### Reaching a wanted Fermi velocity in GaInAsN (P3m1) by adjusting the biaxial strain in the (0001) plane

The question for GaInAsN (P3m1) is this: at which biaxial strain in the (0001) plane does its Fermi velocity come to 3.86 ×10⁵ m/s, within 0.03 ×10⁵ m/s? Calculations with PBEsol in Quantum ESPRESSO 7.5 will tell us. We should keep in mind that runs are possible only at 0, +0.8, +1.6 and +2.4 %.

At 0 %, the first calculation gives a value of 4.51 ×10⁵ m/s. The first run was made at one end of the range of settings, and its value came out too high. Only settings on one side of it are left to try, so we turn next to +0.8 %, which gives 4.29 ×10⁵ m/s.

If we draw a straight line through the last two results, it meets the target at roughly +2.36 %. We therefore run at +2.4 %, the closest setting available, and obtain 3.85 ×10⁵ m/s. This meets the target of 3.86 ×10⁵ m/s within the tolerance, which brings the search to an end.